### Which of the boron-doped crystals that contain carbon reaches a given maximum gap near the Fermi level

This section searches 8 boron-doped crystals that contain carbon for a maximum gap near the Fermi level of 0.387 eV within 0.030 eV. Each candidate is calculated in turn with PBE in VASP 6.6.1.

Previous calculations already determine the distance to the site's neighbours for every candidate, which the table summarises.

| candidate | crystal structure | defect | mean distance to neighbours (Å) |
|---|---|---|---|
| Si3SnC4 | P3m1 | B-doped, cell of 32 atoms | 2.07 |
| SiC7 | P-42m | B-doped, −1% biaxial strain in the (001) plane, cell of 32 atoms | 1.61 |
| Si3C5 | P-43m | B-doped, cell of 32 atoms | 1.73 |
| SiC | I-4m2 | B-doped, +1% biaxial strain in the (001) plane, cell of 32 atoms | 1.96 |
| Si3GeC4 | P3m1 | B-doped, cell of 32 atoms | 1.97 |
| Si2C3 | I-4m2 | B-doped, cell of 50 atoms | 1.91 |
| Si5GeC6 | P3m1 | B-doped, cell of 48 atoms | 1.97 |
| LiC | Immm | B-doped, −1.5% biaxial strain in the (100) plane, cell of 32 atoms | 1.37 |

Among boron-doped crystals that contain carbon, a larger distance to the site's neighbours mostly goes with a smaller maximum gap near the Fermi level, according to earlier results. The search uses this to pick the next candidate.

The first candidate is B-doped SiC7, and its maximum gap near the Fermi level comes out as 2.692 eV. We continue with B-doped Si3SnC4, whose distance to the site's neighbours is larger at 2.07 Å, because the last result is too high. This yields 0.383 eV. This crystal meets the target of 0.387 eV, and the search stops.